Tuning the maximum zone-centre phonon frequency without LO shift of SnO2 (rutile) by biaxial strain in the (100) plane

The task is to find the biaxial strain in the (100) plane at which SnO2 (rutile) has a maximum zone-centre phonon frequency without LO shift of 755.79 cm⁻¹, to within 1.00 cm⁻¹. The calculations use r2SCAN in the unnamed plane-wave code. The calculations can be set up for the following settings and no others: 0, +1, +2 and +3 %.

We start at 0 % and obtain 763.81 cm⁻¹.

The first result, taken at an end of the range, was too high. This leaves only one direction open. Running with +1 % gives 755.78 cm⁻¹.

This falls within the tolerance. The search is complete after two runs.